This search looks for the strain along [111] under uniaxial stress at which LaTiAlSnO6 (F-43m) reaches a density of 6.046 g/cm³, within 0.005 g/cm³. I ran the calculations with PBE in VASP. Calculations can be carried out at -1, 0, +1 and +2 % and at no other setting.

Starting point: 0 %, result 6.107 g/cm³.

So far the result is too high. It is known that stretching a crystal usually lowers its density. On that basis I continued with +2 %, which gave 6.043 g/cm³.

The result lies within the tolerance of the target, so no further runs are needed.

By interpolation between the runs, the value would equal 6.046 g/cm³ at about +1.91 %.